### Selecting among crystals of four elements by Debye temperature

Which of 8 crystals of four elements has a Debye temperature of 257 K, within 6 K? The Debye temperature is calculated with PBEsol in GPAW 26.7.0, one candidate at a time.

For all candidates, the mean atomic mass is known in advance:

| candidate | mean atomic mass (u) |
|---|---|
| Ga2In2SeS3 (Pm) | 68.03 |
| LuInCuAu (F-43m) | 137.58 |
| Zn3Cd3Se5S (P3m1) | 80.02 |
| Cd2SiGeP4 (I-4) | 56.18 |
| GeSnTeSe (Pmm2) | 99.48 |
| MgScSe2I (P2/m) | 70.82 |
| TiAlWC (P-3m1) | 67.67 |
| Ge2SnTe2Se (P3m1) | 99.69 |

Guide for the search: in earlier results for crystals of four elements, a higher mean atomic mass mostly came with a lower Debye temperature.

1. We start with Cd2SiGeP4 and obtain 357 K.
2. Above the target: the next choice is MgScSe2I, with a higher mean atomic mass of 70.82 u, giving 195 K.
3. A straight line through the last two results puts the target at a mean atomic mass of about 65.22 u. Of the remaining candidates, TiAlWC comes nearest, at 67.67 u, and gives 529 K.
4. This is too high, so the next candidate has a higher mean atomic mass: Ga2In2SeS3, at 68.03 u. It gives 259 K.

Its value matches the target of 257 K within the tolerance, so this is the crystal we were looking for.